We look for a crystal with a net spin moment per atom of 0.939 μB, give or take 0.050 μB, among 11 crystals of space group P4/mmm that contain platinum. The calculations use PBE in Quantum ESPRESSO and are done for one candidate at a time.

The table below lists the density of states near the Fermi level for each candidate, taken from earlier calculations.

```
candidate   DOS within 0.2 eV of the Fermi level (states/eV per atom)
FePt                                                            0.675
MnNi6Pt                                                         1.409
Fe2Co2NiPt                                                      0.889
FePtIr6                                                         1.203
CoNi6Pt                                                         1.473
Fe3Co2Pt                                                        0.681
Fe2PdPt                                                         0.664
Co2NiPt                                                         1.063
MnFePt6                                                         0.810
MnPt                                                            0.373
Co2PdPt                                                         1.223
```

Among crystals of space group P4/mmm that contain platinum, a higher density of states near the Fermi level mostly goes with a smaller net spin moment per atom, according to earlier results. This helps us choose the next candidate.

1. Our first choice is Co2PdPt, which gives 1.164 μB.
2. Too high. We therefore choose MnNi6Pt, whose density of states near the Fermi level is higher (1.409 states/eV per atom), and find 0.945 μB.

The result fits the target of 0.939 μB, so this is the crystal we wanted. In all, the search took two runs.